Which of 10 crystals that contain lithium has a formation energy of −2.238 eV/atom, within 0.090 eV/atom? This is found by calculations with PBEsol in Quantum ESPRESSO 7.5, one candidate at a time.

The volume per atom of each candidate is known from earlier calculations. The values are listed below.

```
candidate     structure  volume per atom (Å³)
Li6ZnCd            R-3m                 16.73
LiAgTe     half-Heusler                 22.92
LiMg          CsCl type                 19.86
LiAuSn2           P-3m1                 21.76
LiTiO2         I4_1/amd                  8.49
Sr2LiReO6         Fm-3m                 11.85
NaLiCO3            C2/m                 10.73
Na3LiTe2          Pn-3m                 29.78
LiZn2Ni         Heusler                 11.97
Li2CO3             C2/m                  8.85
```

Earlier results are available for crystals that contain lithium. They show that those with a larger volume per atom mostly have a higher formation energy, and the candidates are chosen accordingly.

The search begins with NaLiCO3. It gives −1.762 eV/atom.

This is too high. So a crystal with a smaller volume per atom is taken next: LiTiO2, with 8.49 Å³. It gives −2.759 eV/atom.

The last two results are joined by a straight line. It meets the target near a volume per atom of 9.66 Å³. So Li2CO3 is taken, at 8.85 Å³, and gives −1.858 eV/atom.

The search ends without a match. From the results so far and the search rule, the wanted crystal should have a volume per atom between 8.49 Å³ and 8.85 Å³. No untried candidate falls in this range. The closest result was obtained for Li2CO3, at −1.858 eV/atom.